The target is a volume per atom of 24.662 Å³, with a tolerance of 0.500 Å³. There are 9 crystals of space group Immm to choose from. Each volume per atom comes from a MACE-MPA-0 calculation in MACE 0.3.16.

The table below gives the known mean atomic mass of every candidate.

\begin{tabular}{lr}
\hline
candidate & mean atomic mass (u) \\
\hline
Al2GaN3 & 27.6 \\
Ca2MgS3 & 33.4 \\
Ba3Al2Si2 & 74.6 \\
K2ZnO2 & 35.1 \\
LiC & 9.5 \\
Fe3Ni2 & 57.0 \\
Ca2Zn3O5 & 35.6 \\
BiSbS3 & 85.4 \\
ZrHf2SnO8 & 57.9 \\
\hline
\end{tabular}

Candidates are chosen with one trend in mind. In earlier results for crystals of space group Immm, those with a higher mean atomic mass mostly show a larger volume per atom.

First, Fe3Ni2 is calculated. It gives 11.531 Å³. The value is too low. The next crystal, BiSbS3, has a higher mean atomic mass of 85.4 u. The result is 24.584 Å³. This matches the target of 24.662 Å³ within the tolerance. The search ends with this crystal.